## Which of the crystals that contain magnesium has the volume per atom I want?

Here the task is to find, among 11 crystals that contain magnesium, a crystal whose volume per atom is 20.94 Å³, with a tolerance of 0.40 Å³. Each candidate is calculated separately with PW91, running VASP 6.6.1.

What I have to start with is the mean atomic mass of each candidate, listed below.

```
candidate            mean atomic mass (u)
MgCu2 (cubic Laves)                  50.5
MgCdSe2 (R-3m)                       73.7
Mg2SnO4 (spinel)                     33.0
MgZnO2 (P4/mmm)                      30.4
MgZnSnO4 (Imma)                      38.9
Li2Mg (cubic Laves)                  12.7
MgAg4Ge (P-6m2)                      88.1
MgH2 (rutile)                         8.8
MgSe (rock salt)                     51.6
CaMgF4 (P4/mmm)                      23.4
MgSnB2O6 (R-3)                       26.1
```

For crystals that contain magnesium, I know from earlier results that the volume per atom mostly rises with the mean atomic mass. Where I need a larger volume per atom, I pick a candidate whose mean atomic mass is higher.

Starting with MgH2, I get 10.14 Å³.

The value falls short, so I look for a higher mean atomic mass and pick MgCdSe2, at 73.7 u. Its result is 22.35 Å³.

The result is too high. The next candidate should have a lower mean atomic mass, so I take MgCu2, with 50.5 u, and obtain 14.57 Å³.

The result is too low. The next candidate should have a higher mean atomic mass, so I take MgSe, with 51.6 u, and obtain 20.84 Å³.

That meets the target 20.94 Å³ within the tolerance, so the search ends with this crystal.